We run GPAW with PBEsol at several values of the strain along the line at right angles to a shortest lattice vector under uniaxial stress until the minimum direct gap of Cu2WS4 (single layer) lies within 0.01 eV of 1.83 eV. Runs are possible only at 0, +1, +2 and +4 %, and the search therefore stays within this set.

We start at 0 % and obtain 1.98 eV. With the first setting at the edge of the range and its value too high, the search has only one direction to go. It proceeds to +2 %, which gives 1.93 eV. The direction is right and the step too small. We run next at +4 %, which yields 1.83 eV. The result meets the target of 1.83 eV within the tolerance, so the search stops here.